Which of 15 crystals of space group P3m1 has a minimum direct gap of 2.9 eV, within 0.1 eV? The minimum direct gap is calculated for one candidate at a time with RPBE in SIESTA. The crystal structures had been relaxed with PBE before these calculations. For all candidates, the mean atomic mass is known in advance, as given in the following table.

```
candidate    mean atomic mass (u)
Mg2Cd2HgSe5                 86.89
AlGa5In2N8                  44.83
Cd2HgSeS2                   94.75
Al3Ga2BN6                   26.27
SiGe                        50.36
MgZn4CdO6                   41.19
Si5SnC6                     27.60
AlB2P3                      23.59
ZnSiN2                      30.37
Ga3In3B2N8                  42.96
BeCdHgTe3                  117.47
Al3InN4                     31.47
SiC                         20.05
Ga3InN4                     47.50
Si5GeC6                     23.76
```

The choice of the next candidate follows a tendency seen in earlier results for crystals of space group P3m1, where a higher mean atomic mass mostly goes with a smaller minimum direct gap. The search begins with Mg2Cd2HgSe5. Its minimum direct gap is 0.6 eV. Because this is too low, the search moves to SiC, a crystal with a lower mean atomic mass of 20.05 u. Its result is 2.9 eV. SiC meets the target with 2.9 eV, after two runs.